### Target in-plane stress of ZnAlGaS4 (I-4) and the biaxial strain in the (001) plane that yields it

For ZnAlGaS4 (I-4), we vary the biaxial strain in the (001) plane until the in-plane stress matches 0.88 GPa within 0.10 GPa. All runs use MACE-MPA-0 in MACE. The available settings are limited to -2.4, -1.2, +1.2 and +2.4 %.

Our starting point is −2.4 %, with a result of −1.64 GPa. The current value is too low. Since more stretching needs more tensile stress, the next run uses −1.2 % and gives −0.77 GPa. From a straight line through the two most recent runs, the target lies at roughly +1.1 %. At +1.2 %, the closest available setting, we find 0.65 GPa. The last step went the right way but not far enough, so we continue to +2.4 %. This gives 1.24 GPa. Between +1.2 % and +2.4 %, two adjacent settings, the result passes the target of 0.88 GPa, but neither run lands within the tolerance. We report +1.2 % as the closest, with 0.65 GPa. Linear interpolation places the target at about +1.7 %.